Using rSCAN in VASP 6.6.1, I searched for the biaxial strain in the (0001) plane that brings the volume per atom of ZrHf (WC type) to 23.111 Å³, within 0.050 Å³. The settings are limited to 0, +1, +2 and +3 %, so any run has to use one of them.

I began with a run at 0 % and got 22.784 Å³.

The value so far is too low. Since stretching a crystal usually gives it more volume, I moved to +1 %, which gave 23.096 Å³.

Since this lies within the tolerance, no further runs were needed. The search took two runs in total.